**Finding the shear strain between [001] and [110] that gives VRu (CsCl type) a wanted mean nearest-neighbour distance**

For VRu (CsCl type), we search for the shear strain between [001] and [110] that yields a mean nearest-neighbour distance of 2.5499 Å, allowing a deviation of 0.0030 Å. Each trial is a calculation with PBEsol in the unnamed plane-wave code. The settings available for the runs are limited to 0, +1.8, +3.6 and +5.4 %.

The search opens with a run at 0 %, and the result is 2.5726 Å. With the first setting at the end of the range giving a value that is too high, there is only one direction left in which to look. The search therefore continues with +3.6 %, which yields 2.5289 Å. A straight line through the last two runs reaches the target at about +1.9 %. The nearest available setting is +1.8 %, and there the result is 2.5507 Å. After three runs, the setting +1.8 % gives 2.5507 Å, which satisfies the target of 2.5499 Å.